Target: density of FeCo2Ni3 (C2/m) equal to 9.1 g/cm³, tolerance 0.1 g/cm³. Variable: pressure. Method: PET-OMat-S. Program: UPET. Runs are available only at the following settings: 0, 5, 10 and 20 GPa.

The initial calculation at 0 GPa yields 8.8 g/cm³.

The current result is too low. It is known that pressure raises the density. Accordingly, 5 GPa is chosen next. Result: 9.1 g/cm³. The tolerance is met. No further runs are made.